## Finding the biaxial strain in the (0001) plane that gives GeSb2Te2S2 (R3m) a chosen minimum direct gap

For GeSb2Te2S2 (R3m), the biaxial strain in the (0001) plane is varied until the minimum direct gap reaches 0.923 eV within 0.010 eV, with each run calculated by HSE06 in the unnamed code. All structures used here had first been relaxed with rVV10. The choice is limited to 0, +1, +2 and +3 %, because runs were possible only at these settings.

The first run, at +2 %, gives 0.830 eV. The value is too low. Since a single run does not show the direction, a second run follows at +3 %, giving 0.737 eV. From a straight line through the last two runs, the target should be reached near +1.0 %. The run at +1 %, the nearest available setting, gives 0.922 eV. The difference from the target is within the tolerance, and the search was complete after three runs.